The task is to tune the pressure for TaCo2Ir (P4/mmm) until its mean nearest-neighbour distance is 2.5709 Å, give or take 0.0020 Å. Each run is a PBEsol calculation in CP2K 2026.2. The setting is limited to a fixed set. It can take 0, 5, 10 and 15 GPa, and nothing in between.

At 0 GPa, the first run gives 2.6108 Å. The current result is too high. We know that pressure usually brings the atoms closer together. So we move to 5 GPa. The result there is 2.5963 Å. A straight line through the last two runs reaches the target at about 13.8 GPa. The nearest available setting is 15 GPa. It gives 2.5701 Å. This is within the tolerance. The search ends after three runs.